Which biaxial strain in the (0001) plane gives W3MoTe8 (P-6m2) a mean nearest-neighbour distance of 2.752 Å, within 0.002 Å? Runs with rev-vdW-DF2 in VASP 6.6.1 are used to find it. Runs are available only at -3, -1.5, 0, +1.5 and +3 %.

The first run, at 0 %, gives 2.735 Å.

So far the result is too low. Because stretching a crystal usually moves its atoms apart, the search moved to +3 %. That run gave 2.756 Å.

The target lies between the results at 0 % and +3 %. The next run is at +1.5 %, between them. It gives 2.745 Å.

The settings +1.5 % and +3 % are neighbours. The target of 2.752 Å lies between their results. Neither result is within the tolerance. The closer one is +3 %, with 2.756 Å. A straight line between the two results reaches the target at about +2.5 %.

Each run described above appears in the table below. The order is the order of computation.

```
strain (%)  mean nearest-neighbour distance (Å)
0                                         2.735
3                                         2.756
1.5                                       2.745
```